At what pressure does ZnS (P6_3mc) reach a band gap of 2.85 eV, within 0.01 eV? I worked it out with r2SCAN+D3(BJ)-ATM calculations in the unnamed plane-wave code. The only settings I can do runs at are 0, 1.5, 3 and 4.5 GPa.

At 0 GPa the first calculation gives 2.77 eV. A run at one limit of the range gave a value that is too low. The search can only move inward from there. Next comes 3 GPa, with a result of 2.93 eV. Linearly, the last two runs point to about 1.5 GPa. I used 1.5 GPa, the nearest available setting, which comes out at 2.85 eV. That meets the target within the tolerance, after three runs.